Calculations with r2SCAN in VASP 6.6.1 are used to identify which of 13 crystals of three elements has a minimum direct gap of 1.219 eV, within 0.100 eV. The candidates are treated one at a time. The mean nearest-neighbour distance of each candidate is known from earlier calculations and is listed below.

| candidate | mean nearest-neighbour distance (Å) |
|---|---|
| RbZn4As3 (P4/mmm) | 2.655 |
| Li3BrO (Pm-3m) | 2.142 |
| SrHfO3 (P6_3/mmc) | 2.167 |
| TiGeO4 (P321) | 1.768 |
| Pb2OF2 (P4_2/nmc) | 2.348 |
| Hf3SnO8 (P-43m) | 2.053 |
| Sr3GeSe4 (Pm-3m) | 3.077 |
| Ca2ZnAs2 (I4/mmm) | 2.547 |
| LiYO2 (P6_3/mmc) | 1.905 |
| GaAl3N4 (P-4m2) | 1.898 |
| AgNbO3 (P4mm) | 2.069 |
| Mg3AsN (Pm-3m) | 2.273 |
| Al3InN4 (P3m1) | 1.909 |

In earlier results for crystals of three elements, the mean nearest-neighbour distance and the minimum direct gap mostly move in opposite directions: a larger mean nearest-neighbour distance goes with a smaller minimum direct gap. This is used to select candidates.

A first calculation for Mg3AsN yields 2.065 eV.

With the value too high, Ca2ZnAs2 is chosen next for its larger mean nearest-neighbour distance of 2.547 Å. Its result is 1.205 eV.

This identifies the crystal sought, after two runs.